At which biaxial strain in the (0001) plane does the mean nearest-neighbour distance of Zn2SiSnO6 (R3) come to 1.907 Å, to within 0.002 Å? We answer this question with PBE calculations in the unnamed plane-wave code. Runs may be carried out at -2.4, -1.2, 0, +1.2 and +2.4 %, and at no other settings.

A first calculation at 0 % gives a value of 1.890 Å. Because stretching a crystal usually moves its atoms apart, a result that is too low tells us on which side of the current setting to look. The next run uses +1.2 % and yields 1.898 Å.

A linear estimate from the last two results places the target near +2.6 %. We therefore run at +2.4 %, the nearest setting available, and obtain 1.908 Å. This agrees with the target within the tolerance, and the search concludes.

The table that follows records each of the preceding runs, listed in the order in which they were carried out.

```
strain (%)	mean nearest-neighbour distance (Å)
0	1.890
1.2	1.898
2.4	1.908
```